Which of 12 crystals of space group Pmn2_1 reaches a formation energy of -0.86 eV/atom, within 0.05 eV/atom? We compute candidates one by one using LDA in VASP.

Earlier calculations give the volume per atom for each candidate, listed in the table below.

| candidate | volume per atom (Å³) |
|---|---|
| IrSbS | 18.8 |
| Ce2SiGe | 22.4 |
| Ga2AsP | 20.8 |
| Ti2Ni2SiGe | 12.8 |
| Al2SbAs | 25.5 |
| GaInSb2 | 30.6 |
| Al2AsP | 21.3 |
| NiIrSiGe | 13.6 |
| CoPtSiGe | 13.6 |
| GePbO4 | 11.4 |
| Lu2SiGe | 19.5 |
| NbVO4 | 10.5 |

Within crystals of space group Pmn2_1, earlier results show that a larger volume per atom mostly means a higher formation energy. The search relies on this rule for these crystals only.

NbVO4 goes first, with a formation energy of -2.89 eV/atom.

Too low. We pick Al2SbAs with a larger volume per atom of 25.5 Å³ and obtain -0.28 eV/atom.

The linear estimate from the last two results points to a volume per atom near 22.2 Å³. The closest remaining candidate is Ce2SiGe, at 22.4 Å³. Result: -0.60 eV/atom.

Linear estimate: a volume per atom of about 19.9 Å³. Nearest remaining candidate: Lu2SiGe (19.5 Å³). Result: -0.89 eV/atom.

That matches -0.86 eV/atom, and the search ends with this crystal after four runs.